# Which of the crystals that contain palladium has the desired maximum zone-centre phonon frequency without LO shift?

To find a maximum zone-centre phonon frequency without LO shift of 359 cm⁻¹, within 7 cm⁻¹, among 12 crystals that contain palladium, I ran MACE-MPA-0 calculations in MACE for one candidate after another. Listed here is the mean nearest-neighbour distance of each candidate, as obtained in earlier calculations.

```
candidate	structure	mean nearest-neighbour distance (Å)
PdPt5Si5Ge	Pm	2.442
Fe3Co4Pd5	Pmmm	2.613
Pd8SiGe3	Pmm2	2.514
Ni5Pd3	I4/mmm	2.606
Pd4SiPb	Pmmn	2.484
FePd3	C2/m	2.687
Co2NiPd	R-3m	2.507
MnNiPdPt	Pmmm	2.677
PdSiAs	half-Heusler	2.592
MnFePd9Pt	P3m1	2.746
NiPd5Si3	Amm2	2.436
PdRh2	Immm	2.717
```

Among crystals that contain palladium, a larger mean nearest-neighbour distance has generally gone together with a lower maximum zone-centre phonon frequency without LO shift in earlier results. The selection here is guided accordingly.

For the first candidate, MnFePd9Pt, the maximum zone-centre phonon frequency without LO shift comes out as 211 cm⁻¹. The value is too low. Moving to a smaller mean nearest-neighbour distance, the next candidate was Pd8SiGe3, with 2.514 Å, and it gave 310 cm⁻¹. Since the result is below the target, I chose a crystal with a smaller mean nearest-neighbour distance, namely PdPt5Si5Ge (2.442 Å), which gave 362 cm⁻¹. That matches the target of 359 cm⁻¹, so this crystal is the one looked for.